This section describes a search: at which strain along [100] under uniaxial stress does the minimum direct gap of Ge4Se3S (Pm) come to 1.189 eV, within 0.007 eV? The calculations were done with rVV10, using the unnamed code. We can run the calculation at 0, +1.2, +2.4 and +3.6 %, and at no other setting.

At +3.6 %, the first calculation gives 1.218 eV. Because the first run already sat at the end of the range and came out too high, every remaining setting lies on one side of it. We therefore continued with +1.2 % and obtained 1.140 eV. A straight line through the last two runs reaches the target at about +2.7 %. The nearest available setting is +2.4 %, which gives 1.187 eV. This is within the tolerance, so the search ends here.